Goal: find the strain along [010] under uniaxial stress at which the uniaxial stress of CsRbAg4I6 (Amm2) is 0.146 GPa, give or take 0.030 GPa. The calculations are done with PBEsol in VASP 6.6.1. Only a fixed set of settings is available for runs, namely -2.4, -1.2, +1.2 and +2.4 %.

We start at -1.2 % and get -0.128 GPa. Given that more stretching needs more tensile stress, and with the last value too low, the search moves on to +2.4 %. That run gives 0.248 GPa. The last two runs, joined by a straight line, point to about +1.4 %. So we take +1.2 %, the closest available setting, which gives 0.127 GPa. This falls inside the tolerance, so the search is finished.

Here are all the runs described above, in the order we did them:

```
strain (%)  uniaxial stress (GPa)
-1.2                       -0.128
2.4                         0.248
1.2                         0.127
```